Which of 10 crystals that contain gallium has a Fermi velocity of 12.57 ×10⁵ m/s, within 0.30 ×10⁵ m/s? To find out, I calculated the Fermi velocity with r2SCAN+rVV10 in VASP 6.6.1 for one candidate after another. All structures come from an earlier relaxation with r2SCAN, and I used them as they were. Here are the candidates with their mean atomic mass, which I had before the search.

```
candidate     structure  mean atomic mass (u)
GaSb          rock salt                 95.74
GaCuAu2         Heusler                131.80
YGa3         Cu3Au type                 74.52
GaSb              I-4m2                 95.74
GaInSbN            Pmm2                 80.08
Sc2AlGa          P4/mmm                 46.65
GaAgRe2          P4/mmm                137.50
Sc2ZnGa          P4/mmm                 56.25
TaGaO2             R-3m                 70.67
Ga2Au      antifluorite                112.14
```

Earlier results show that, among crystals that contain gallium, a higher mean atomic mass mostly goes with a higher Fermi velocity. This guided which candidate I tried next.

1. The search began with GaInSbN, which gave a Fermi velocity of 7.75 ×10⁵ m/s.
2. The result was below the target, so the next run was Ga2Au, with its higher mean atomic mass of 112.14 u. It gave 11.60 ×10⁵ m/s.
3. The value lies below the target, so I went on to GaCuAu2, whose mean atomic mass is higher (131.80 u). It gave 12.68 ×10⁵ m/s.

That matches the target of 12.57 ×10⁵ m/s within the tolerance, which makes this crystal the one sought. The search took three runs.